Task: find which of 9 crystals that contain antimony has a Young's modulus of 33 GPa, within 2 GPa. The Young's modulus is calculated for one candidate at a time with PBEsol in SIESTA 5.4.2.

For each candidate, the volume per atom from earlier calculations is as follows.

\begin{tabular}{lrr}
\hline
candidate & structure & volume per atom (Å³) \\
\hline
CaMg2Sb2 & P-3m1 & 27.94 \\
SiSb & P6\_3/mmc & 26.55 \\
AlGa2SbAs2 & P3m1 & 25.33 \\
YSb & zinc blende & 40.38 \\
Li4Zn4Sb3P & P-43m & 19.36 \\
Li2TaSbO6 & R3 & 10.59 \\
AlSb & zinc blende & 29.61 \\
GaInSb2 & P3m1 & 32.10 \\
In5Sb3As2 & I-4m2 & 32.54 \\
\hline
\end{tabular}

For crystals that contain antimony, earlier results link a larger volume per atom to a mostly lower Young's modulus. The next candidate is chosen on that basis. Run 1: SiSb, 63 GPa. The result is too high. GaInSb2, with a larger volume per atom (32.10 Å³), follows and gives 60 GPa. The value exceeds the target. Next is In5Sb3As2, which has a larger volume per atom (32.54 Å³). Result: 57 GPa. Too high. Moving to a larger volume per atom, YSb (40.38 Å³) is calculated and yields 7 GPa. Status after four runs: no crystal found. The results and the search rule place the volume per atom of the wanted crystal between 32.54 Å³ and 40.38 Å³, and no remaining candidate has a volume per atom there. Closest so far: In5Sb3As2, with 57 GPa.